Target: a minimum direct gap of 0.766 eV, within 0.100 eV, among 13 crystals that contain gallium. Each candidate is calculated separately with HSEsol in the unnamed code. The crystal structures were relaxed beforehand with PBEsol.

Each candidate is listed with its mean atomic mass, which is already known.

```
candidate           mean atomic mass (u)
Ga4InN5 (R-3m)                      46.4
Ga3AlN4 (P3m1)                      36.5
AlGaInSb3 (P3m1)                    96.1
AlGaInAs3 (P3m1)                    72.7
AlGa3Sb4 (R3m)                      90.4
ScAlGa4In2O12 (P1)                  38.6
AlGaInP3 (P3m1)                     50.7
AlGa2Sb2As (P3m1)                   80.8
AlGa2In3Sb6 (C2)                   103.5
GaCu2BiSe4 (I-4)                    90.2
ScGa2B3N6 (Cm)                      25.1
GaInO3 (Cm)                         46.5
Ga2InBN4 (Cm)                       40.1
```

Earlier results for crystals that contain gallium show that those with a higher mean atomic mass mostly have a smaller minimum direct gap. This guides the choice of candidates.

The search begins with AlGaInP3, for which the calculated minimum direct gap is 1.921 eV.

Above target, so the next choice is AlGa2Sb2As, with a higher mean atomic mass of 80.8 u. It yields 0.831 eV.

This meets the target within the tolerance, and the search among the crystals ends here.